Tuning the volume per atom of TaNbW2O8 (Cmm2) by share of O replaced by S

For TaNbW2O8 (Cmm2), the share of O replaced by S is sought at which the volume per atom equals 12.89 Å³ to within 0.40 Å³. The calculations employ PBEsol and were run in VASP. Only the settings 0, 25, 62.5, 87.5 and 100 % are open to calculation in the present work.

The initial run was made at 100 % and produced 19.17 Å³. The first run used the setting at one end of the range, and its value came out too high. That leaves only the settings on one side, so 62.5 % is tried next. It gives 15.82 Å³. On a straight-line estimate through the last two results, the target lies at about 30 %. The next run was therefore made at 25 %, the nearest possible setting, and gave 12.98 Å³. This value agrees with the target of 12.89 Å³ within the tolerance, and the search ends here.